**Finding a prescribed effective hole mass within crystals that contain indium**

We look among 12 crystals that contain indium for one with an effective hole mass of 2.6 mₑ, within 0.1 mₑ. The candidates are calculated one after the other with PBE, using SIESTA 5.4.2. The calculations use structures that had previously been relaxed with PBEsol.

Previous calculations provide the minimum direct gap of each candidate, and the table below gathers them together.

```
candidate,structure,minimum direct gap (eV)
AlGaIn2O6,P-6m2,2.2
In3AsO6,R3,2.2
LuGa2InO6,P-3m1,1.8
Al2Ga3InSb6,Cm,0.3
Lu3InN4,I4/mmm,0.6
InAlN2,Pmc2_1,1.5
NbInC2,P6_3mc,1.3
In2CdS4,spinel,1.5
Y3AlIn2N6,P31m,1.0
InAlSb2,F-43m,0.7
GaIn2BN4,Pm,0.8
MgAlInO4,R3m,2.8
```

For crystals that contain indium, previous results indicate that the effective hole mass is mostly larger where the minimum direct gap is larger. The search makes use of this when choosing the next crystal.

1. The first candidate is InAlN2, whose effective hole mass comes out as 0.5 mₑ.
2. The result is below the target. We therefore move to a larger minimum direct gap and take MgAlInO4 (2.8 eV), which gives 2.6 mₑ.

Since this agrees with 2.6 mₑ, the crystal sought has been found, after two runs.